**Crystals that contain gallium screened for formation energy**

Target: a formation energy of −1.1456 eV/atom, within 0.0400 eV/atom. Candidates: 17 crystals that contain gallium. Method: PET-MAD-S 1.6 in UPET, one candidate per run. Values of volume per atom for each candidate, from earlier calculations, are listed below.

| candidate | structure | volume per atom (Å³) |
|---|---|---|
| GaTe | I4/mcm | 28.96 |
| GaIn3SbP3 | Pmm2 | 26.17 |
| Al3Ga3Sb2As2P2 | Pm | 23.89 |
| GaIn2SbAs2 | I-4m2 | 28.48 |
| LaGa6 | Pm-3m | 28.18 |
| AlGa3As4N8 | P-4 | 12.40 |
| Lu2GaInSe6 | P-3m1 | 27.75 |
| AlGa3As3P | Pmm2 | 22.21 |
| CaGaN | P4/nmm | 15.91 |
| GaAs | wurtzite | 22.84 |
| ScGaN2 | P4/mmm | 10.51 |
| GaIn6Sb2As5 | R3m | 29.40 |
| Zr2Ga | I4/mcm | 20.58 |
| KNaGa3 | I4/mmm | 25.28 |
| GaIn2Bi3 | Imm2 | 36.20 |
| LaGaPt2Ge | Pmm2 | 19.46 |
| AlGaIn2As4 | P3m1 | 25.62 |

Among crystals that contain gallium, a larger volume per atom has mostly been found together with a higher formation energy in earlier results. This trend is used to select candidates.

The first candidate is KNaGa3. Its formation energy comes out as −0.1968 eV/atom. Since the value is above the target, ScGaN2 is chosen next for its smaller volume per atom of 10.51 Å³. It yields −1.1435 eV/atom. This crystal is the one sought, and the search ends.